# Notes on biaxial strain in the (001) plane and the target strain normal to the plane of MnZn (CsCl type)

Goal for MnZn (CsCl type): find the biaxial strain in the (001) plane that gives a strain normal to the plane of 3.2 %, to within 0.3 %. Runs are done in the unnamed code at the r2SCAN level. Calculations are limited to -1.6, -0.8, +0.8 and +1.6 %.

Run 1, at −0.8 %, yields 1.6 %. Current value too low. As a crystal that is stretched in a plane usually gets thinner across it, −1.6 % is the setting to try now. It gives 3.1 %. This meets the target of 3.2 %. Search ends.